**Adjusting biaxial strain in its plane to reach a set ionisation energy for Sc2TeSe2 (single layer)**

Calculations with r2SCAN in the unnamed plane-wave code serve to determine the biaxial strain in its plane at which Sc2TeSe2 (single layer) reaches an ionisation energy of 6.201 eV, within 0.010 eV. The accessible settings are limited to 0, +1.2, +2.4 and +3.6 %, and no intermediate values can be run.

At 0 %, the first run gives 6.023 eV. Because the opening run used the extreme setting and fell short of the target, the remaining options all lie on one side of it. Next in line is +2.4 %, with a result of 6.175 eV. Since the last step was too small, the next run goes further, to +3.6 %, and gives 6.232 eV. Between the neighbouring settings +2.4 % and +3.6 % lies the target of 6.201 eV, but neither result is within the tolerance. The nearest result belongs to +2.4 %, at 6.175 eV. Interpolating linearly between the two gives about +2.9 % as the point where the target would be reached.

The table below gives every run from this study in the order it was carried out.

```
strain (%)  ionisation energy (eV)
0                            6.023
2.4                          6.175
3.6                          6.232
```